## Selecting among crystals that contain sulfur by density

The search covers 11 crystals that contain sulfur and stops at one whose density is 2.861 g/cm³, within 0.200 g/cm³. Calculations use PBEsol+D3(BJ) in SIESTA, one candidate per run. Already known for every candidate is the mean atomic mass, listed here:

| candidate | structure | mean atomic mass (u) |
|---|---|---|
| CsAg3S2 | C2/m | 86.77 |
| Zn3TeS2 | P3m1 | 64.64 |
| MgCdS2 | P3m1 | 50.21 |
| MgHgS2 | I-42d | 72.25 |
| Cd8SeS7 | P3m1 | 75.17 |
| Bi2S3 | R-3m | 102.83 |
| Li4SO | P-43m | 12.64 |
| Mg5SeS4 | I-4m2 | 32.87 |
| In4TeSe2S | Pm | 97.11 |
| In2S3 | R-3c | 65.16 |
| MgCdS2O8 | Amm2 | 27.40 |

In crystals that contain sulfur, the density is mostly higher when the mean atomic mass is higher, as earlier results show. The search uses this trend to pick candidates.

For Cd8SeS7, the first candidate, the result is 5.035 g/cm³. Since the value is above the target, a crystal with a lower mean atomic mass is chosen next. This is MgCdS2O8, at 27.40 u, and it gives 3.989 g/cm³. The result lies above the target. Next is Li4SO, whose mean atomic mass of 12.64 u is lower, and the calculation gives 1.254 g/cm³. Result of the search: no match. Over three runs, the computed values together with the search rule have placed the expected mean atomic mass between 12.64 u and 27.40 u, and no untried candidate is in that range. The closest value obtained is 3.989 g/cm³ for MgCdS2O8.